This search aimed to find, among 13 films that contain phosphorus, one whose electron affinity came within 0.080 eV of 4.851 eV. Each candidate was calculated in turn with revTPSS using VASP. Prior to these calculations, PBEsol had been used to relax the crystal structures.

Before the search, the band gap of every candidate was available from earlier work, and these values were tabulated as follows.

```json
[
  {"candidate": "Na3AlP2(001)", "crystal structure": "Ibam", "film": "9.0 Å", "band gap (eV)": 1.23},
  {"candidate": "Al2InAsP2(11-20)", "crystal structure": "P3m1", "film": "8.0 Å", "band gap (eV)": 1.24},
  {"candidate": "Ga5As2P3(11-20)", "crystal structure": "R3m", "film": "7.8 Å", "band gap (eV)": 1.07},
  {"candidate": "Cd2PI(11-20)", "crystal structure": "P3m1", "film": "8.7 Å", "band gap (eV)": 1.53},
  {"candidate": "Ga5As4P(11-20)", "crystal structure": "R3m", "film": "6.0 Å", "band gap (eV)": 0.18},
  {"candidate": "GaIn2As2P(010)", "crystal structure": "Cm", "film": "6.2 Å", "band gap (eV)": 0.40},
  {"candidate": "AsP(11-20)", "crystal structure": "R3m", "film": "9.1 Å", "band gap (eV)": 0.23},
  {"candidate": "Na4HgP2(11-20)", "crystal structure": "R-3m", "film": "9.9 Å", "band gap (eV)": 1.00},
  {"candidate": "Al2AsP(11-20)", "crystal structure": "R3m", "film": "9.9 Å", "band gap (eV)": 0.85},
  {"candidate": "In3AsPN(100)", "crystal structure": "Imm2", "film": "4.0 Å", "band gap (eV)": 0.45},
  {"candidate": "Zn3SbP5(001)", "crystal structure": "–", "film": "14 Å, Sb at the surface", "band gap (eV)": 1.31},
  {"candidate": "GaIn4As4P(100)", "crystal structure": "I-4m2", "film": "8.4 Å", "band gap (eV)": 1.03},
  {"candidate": "In3Sb2P(010)", "crystal structure": "Imm2", "film": "6.7 Å", "band gap (eV)": 0.27}
]
```

In selecting candidates, I relied on the trend found earlier for films that contain phosphorus: those with a larger band gap mostly showed a smaller electron affinity. The first candidate was GaIn4As4P(100), whose electron affinity came out as 3.915 eV. The result was too low. A candidate with a smaller band gap was therefore chosen, In3AsPN(100) at 0.45 eV, and it gave 4.231 eV. This was too low, so a crystal with a smaller band gap was tried next: Ga5As4P(11-20), with a band gap of 0.18 eV. It gave 4.890 eV. This crystal met the target within the tolerance, which concluded the search after three runs.